How the minimum direct gap of AlAgS2 (P6_3/mmc) responds to biaxial strain in the (0001) plane

We seek the biaxial strain in the (0001) plane for which the minimum direct gap of AlAgS2 (P6_3/mmc) equals 1.904 eV within 0.010 eV. The calculations are done with LDA using VASP 6.6.1. The crystal structures were relaxed beforehand with r2SCAN. Runs were possible only at the settings 0, +1, +2 and +3 %.

Run one is at +1 %, with a result of 1.806 eV. This undershoots the target. To learn which way to move, we try 0 %. The result is 1.688 eV. By a linear estimate, the target lies at roughly +1.8 %. The run is made at +2 %, the nearest available setting. It returns 1.906 eV. This is close enough to the target value of 1.904 eV. The search therefore ends.